The task is to find, among 15 crystals of space group C2, one with a Debye temperature of 470.75 K ± 10.00 K. Candidates are calculated one by one with PET-OMat-S in UPET.

Earlier calculations give the volume per atom for each candidate. They are listed below.

\begin{tabular}{lr}
\hline
candidate & volume per atom (Å³) \\
\hline
Mg2Hg2Ge3PbAs8 & 27.2 \\
CsRbLa2Si8 & 24.3 \\
V2Mo8Si3Ge3 & 14.5 \\
Al3Mo3SiGe2 & 14.9 \\
Ta4As3P & 17.2 \\
Zr2HfO6 & 25.3 \\
Zr2HfTiSi4Ge4 & 16.9 \\
VCoNi3Mo & 11.8 \\
Al3InAg4Se8 & 26.2 \\
TiTaSi2Ge2 & 15.4 \\
In2Cu2TeS3 & 23.8 \\
Si3GeO8 & 15.3 \\
ScAlCdTe2S2 & 30.7 \\
InCuSeS & 23.6 \\
HfTiSi2Ge2 & 16.2 \\
\hline
\end{tabular}

Earlier results on crystals of space group C2 give a trend. Where the volume per atom is larger, the Debye temperature is mostly lower. The choice of candidate follows it.

1. HfTiSi2Ge2 goes first and gives 442.20 K.
2. The result lies below the target. Next is Al3Mo3SiGe2, with a smaller volume per atom of 14.9 Å³. It gives 514.09 K.
3. By a straight line through the last two results, the target lies near a volume per atom of 15.7 Å³. TiTaSi2Ge2 comes closest among the rest (15.4 Å³) and gives 475.00 K.

This crystal is the one sought. No further candidates need checking.